The task is to find, among 8 crystals that contain tantalum, a crystal whose formation energy is -0.22 eV/atom within 0.03 eV/atom. The calculations use PBE in GPAW. They are done one candidate at a time.

The volume per atom of every candidate is known from earlier calculations. Here they are.

```
candidate	volume per atom (Å³)
TaC (rock salt)	11.2
ScTaS2 (P-3m1)	16.3
Ta2SiGe4Pb (P-42m)	26.7
TaW (Cmmm)	17.0
Ta2V3Si (P6_3/mmc)	14.8
Ta3Si5 (Pmmm)	15.5
Ti3Ta3Al2C4 (P3m1)	13.0
TaNb3Sb4 (Pmm2)	21.3
```

Earlier results for crystals that contain tantalum show a trend. Those with a larger volume per atom mostly have a higher formation energy. We use this to guide the choice. Starting with TaNb3Sb4, we obtain -0.13 eV/atom. Above the target, so we move to a smaller volume per atom. TaW (17.0 Å³) yields -0.05 eV/atom. TaW did not behave as the rule of thumb predicts. Its result is further from the target. The volume per atom is only part of the picture. We are above the target. We pick a crystal with a smaller volume per atom. That is Ta3Si5, with 15.5 Å³, and it gives -0.23 eV/atom. The target was -0.22 eV/atom. This crystal meets it, so the search stops here.